## Search over the share of Ti replaced by Nb for a target lattice parameter a of TiC (rock salt)

Calculations with PBEsol in VASP were used to establish the share of Ti replaced by Nb at which TiC (rock salt) attained a lattice parameter a of 3.0926 Å, with a tolerance of 0.0070 Å. The grid of settings comprised 0, 33.3, 66.7 and 100 % only.

At 66.7 %, the initial calculation yielded 3.1136 Å. Since the value was above the target and one run gave no indication of direction, a second calculation was performed at 100 %, yielding 3.1458 Å. A straight line through the last two runs reached the target at about 45 %. The nearest available setting was 33.3 %, which gave 3.0771 Å. No available setting reproduced the target of 3.0926 Å within the tolerance. It lay between the results for the neighbouring settings 33.3 % and 66.7 %. The better of these was 33.3 %, with 3.0771 Å, and a straight line through both results crossed the target at approximately 47 %.